Matching a target minimum direct gap among sheets that contain gallium

Among 8 sheets that contain gallium, one with a minimum direct gap of 2.92 eV, within 0.06 eV, was sought. Candidates were calculated one after another with r2SCAN+D3(BJ)-ATM, using the unnamed plane-wave code.

Below, each candidate is listed with its mean nearest-neighbour distance, taken from earlier calculations.

<table>
<tr><th>candidate</th><th>form</th><th>mean nearest-neighbour distance (Å)</th></tr>
<tr><td>GaInTe2</td><td>2 layers</td><td>2.68</td></tr>
<tr><td>GaSe</td><td>2 layers</td><td>2.44</td></tr>
<tr><td>GaS</td><td>2 layers</td><td>2.33</td></tr>
<tr><td>Al2GaInTeSe3</td><td>4 layers</td><td>2.49</td></tr>
<tr><td>Ga2TeSe</td><td>single layer</td><td>2.50</td></tr>
<tr><td>Li3AlGa2S6</td><td>2 layers</td><td>2.32</td></tr>
<tr><td>GaInTeS</td><td>single layer</td><td>2.59</td></tr>
<tr><td>GaTeCl</td><td>2 layers</td><td>2.33</td></tr>
</table>

In earlier results for sheets that contain gallium, those with a larger mean nearest-neighbour distance tended to have a smaller minimum direct gap. Candidates were chosen with this in mind. The search began with GaInTe2, which gave 1.31 eV. Too low. The search moved to a smaller mean nearest-neighbour distance and chose GaS, at 2.33 Å, which gave 2.78 eV. Since the value fell short of the target, the next candidate was Li3AlGa2S6, with a smaller mean nearest-neighbour distance of 2.32 Å. Its result was 2.93 eV. As this crystal met the target of 2.92 eV, it was taken as the result of the search.